I looked for the biaxial strain in the (100) plane that gives Zr2PtSnS8 (C2/m) a density of 4.54 g/cm³, allowing 0.01 g/cm³ either way. The calculations use PBE in the unnamed plane-wave code. The available runs cover -1.2, 0, +1.2 and +2.4 % and nothing in between.

The first run, at +2.4 %, gives 4.38 g/cm³. At this point the value was too low, and it is known that stretching a crystal usually lowers its density. Following that, I tried 0 %, which gave 4.48 g/cm³. From a straight line through the last two runs I expect the target near -1.4 %, so I go to -1.2 %, the closest available. The result is 4.54 g/cm³. That is close enough, so no further runs were needed.